### Selecting a crystal by density from crystals of space group P6_3/mmc

I searched 11 crystals of space group P6_3/mmc for a density of 5.4 g/cm³ within 0.3 g/cm³. The density of each candidate was computed individually with revTPSS in VASP 6.6.1.

The mean atomic mass of each candidate is already known and is listed below.

```
candidate  mean atomic mass (u)
NaLiS2                       24
Ag                          108
Ni2Ge                        63
InNi2                        77
CuScO2                       35
Ni2Si                        48
Zr2AlC                       55
Ni2Sn                        79
CsMgCl3                      53
Cr2AlC                       36
GaMo2C                       68
```

Among crystals of space group P6_3/mmc, a higher mean atomic mass has mostly gone with a higher density in earlier results. This guided the choice of candidates.

I began with NaLiS2, which gave 2.0 g/cm³. As the result was below the target, the next candidate needed a higher mean atomic mass. CsMgCl3, with 53 u, gave 3.0 g/cm³. To bring the value up, I chose GaMo2C, whose mean atomic mass is higher at 68 u. Its result was 8.7 g/cm³. As the result was above the target, the next candidate needed a lower mean atomic mass. Zr2AlC, with 55 u, gave 5.3 g/cm³. This crystal is the one that was sought, and the search ended after four runs.